The target was a volume per atom of 10.776 Å³, within 0.008 Å³, for ZrNb2MoN4 (P2/m), to be reached by choosing the strain along [010] under uniaxial stress. The calculations were done with PBEsol in VASP. The calculations could be set up only at the following settings: -1.6, -0.8, 0, +0.8 and +1.6 %.

A first run was made at 0 %, giving 10.736 Å³. The value so far was too low. Since stretching a crystal usually gives it more volume, the next run used +1.6 %, which gave 10.818 Å³. A linear estimate from the last two runs put the target at about +0.78 %, so the next run was at +0.8 %, the closest setting available. It gave 10.777 Å³. That value was close enough to 10.776 Å³, and the search stopped there, having taken three runs.